# A target Young's modulus among crystals that contain gallium

Which of 11 crystals that contain gallium has a Young's modulus of 50 GPa, to within 5 GPa? We calculate the Young's modulus with MACE-MPA-0 in MACE, one candidate at a time.

We already have the formation energy for each candidate from previous calculations:

\begin{tabular}{lr}
\hline
candidate & formation energy (eV/atom) \\
\hline
GaNi5P (P4/mmm) & -0.4231 \\
Ga2CoNi (P4mm) & -0.3301 \\
Al4Ga3As3P4 (R3m) & -0.4872 \\
Y2ScGaO6 (R3) & -3.1775 \\
AlGa2In2Sb5 (Cm) & -0.1411 \\
AlGaBi2 (P3m1) & 0.0371 \\
Li3Ga2Ag3 (P-6m2) & -0.2067 \\
Al3GaIn2Sb6 (Cm) & -0.1440 \\
ScTaGa2 (Pmmm) & -0.3513 \\
Lu2AlGaO6 (C2/m) & -3.0916 \\
Ga6PN5 (P31m) & -0.3648 \\
\hline
\end{tabular}

The choice is guided by what earlier results show for crystals that contain gallium, namely that a higher formation energy mostly comes with a lower Young's modulus.

1. We start with Lu2AlGaO6, whose Young's modulus comes out as 216 GPa.
2. The result lies above the target. We therefore move to AlGaBi2, with a higher formation energy of 0.0371 eV/atom, and obtain 45 GPa.

So this crystal is the answer, matching 50 GPa closely enough.